**Selecting a crystal with a set Young's modulus from crystals of space group Cmmm**

Among 9 crystals of space group Cmmm, the workflow seeks one with a Young's modulus within 7 GPa of 146 GPa, calculating the Young's modulus with LDA in GPAW 26.7.0 for one candidate at a time.

The table lists the volume per atom for each candidate, taken from earlier calculations.

<table>
<tr><th>candidate</th><th>volume per atom (Å³)</th></tr>
<tr><td>SrCaFe4As4</td><td>16.030</td></tr>
<tr><td>ScZrCo4Si4</td><td>12.936</td></tr>
<tr><td>ZrGeO4</td><td>10.819</td></tr>
<tr><td>TiTaAl6</td><td>15.216</td></tr>
<tr><td>Li5Mg3</td><td>18.987</td></tr>
<tr><td>GeSnO4</td><td>10.469</td></tr>
<tr><td>HfGeO4</td><td>10.739</td></tr>
<tr><td>SrCaRu4P4</td><td>16.078</td></tr>
<tr><td>TiSiO4</td><td>8.947</td></tr>
</table>

Within crystals of space group Cmmm, candidates with a larger volume per atom have mostly shown a lower Young's modulus in earlier results, which directs the selection.

1. Run 1: ZrGeO4, giving 296 GPa.
2. Too high. A candidate with a larger volume per atom is next, SrCaFe4As4 (16.030 Å³), which gives 148 GPa.

SrCaFe4As4 meets the target with 148 GPa.